Going through crystals of the CsCl type for one with the wanted density of states near the Fermi level

We want a crystal with a density of states near the Fermi level of 0.484 states/eV per atom, within 0.010 states/eV per atom, from a list of 10 crystals of the CsCl type. Method: PBE+D3(BJ), program: CP2K, one candidate per run.

Earlier calculations give the volume per atom for all candidates, collected in this table.

| candidate | volume per atom (Å³) |
|---|---|
| LiMg | 19.14 |
| ZnAg | 15.31 |
| CaTl | 28.16 |
| LiAu | 14.03 |
| ZnAu | 15.48 |
| InAu | 20.45 |
| CdAu | 18.54 |
| MgAg | 17.78 |
| LiPb | 21.65 |
| LaMg | 30.61 |

Among crystals of the CsCl type, a larger volume per atom mostly goes with a higher density of states near the Fermi level in earlier results. We use that to guide the choice.

First candidate: CdAu, with a density of states near the Fermi level of 0.246 states/eV per atom.

Too low, so we chose LiPb, with a larger volume per atom of 21.65 Å³. It gives 0.328 states/eV per atom.

Drawing a straight line through the two latest points suggests a volume per atom near 27.57 Å³. So next is CaTl (28.16 Å³): 0.483 states/eV per atom.

That settles it: this is the crystal we were looking for.